Question: at which biaxial strain in the (100) plane does the band gap of Zn3Se2S (Cmc2_1) reach 1.668 eV, within 0.005 eV? We answer it with calculations using PBE in CP2K. The geometries come from an earlier relaxation with r2SCAN, not from the method used for the values. The available settings are -4.5, -3, -1.5 and 0 %. There are no runs at any other setting.

At −1.5 %, the result is 1.625 eV. That is too low, and one run does not tell us which way to go. So a second run at −3 %: it gives 1.665 eV. That meets the target of 1.668 eV within the tolerance, which ends the search.